Here are 9 crystals that contain zinc. We want one whose shear modulus comes to 67.90 GPa, within 2.00 GPa. Candidates are calculated one after another with PET-MAD-S 1.6 in UPET. The mean nearest-neighbour distance of every candidate is known from previous calculations. Here they are.

| candidate | structure | mean nearest-neighbour distance (Å) |
|---|---|---|
| Zn8Cd2TeSeS8 | Pm | 2.3715 |
| SrZnF4 | Cmc2_1 | 2.0723 |
| Zn2Cd4PdPt | Pmm2 | 2.7790 |
| ZnCu2SiSe3S | P1 | 2.2677 |
| ZnSnSeS | P4/mmm | 2.7617 |
| Mg2ZnSeS2 | Cm | 2.4024 |
| ZnSiN2 | R3m | 1.7761 |
| MgZn2CdSe2S2 | P-42m | 2.4329 |
| Zn2C | Pnnm | 2.0328 |

For crystals that contain zinc, the mean nearest-neighbour distance and the shear modulus tend to move in opposite directions. Earlier results show that a larger mean nearest-neighbour distance mostly means a lower shear modulus. The search follows that hint.

We start with SrZnF4. The calculation gives 28.38 GPa. That is too low, so the next candidate should have a smaller mean nearest-neighbour distance. The choice is ZnSiN2, whose mean nearest-neighbour distance is 1.7761 Å. It gives 98.30 GPa. That is too high, so the next candidate should have a larger mean nearest-neighbour distance. The choice is Zn2C, whose mean nearest-neighbour distance is 2.0328 Å. It gives 69.25 GPa. This crystal matches 67.90 GPa closely enough. The search is over.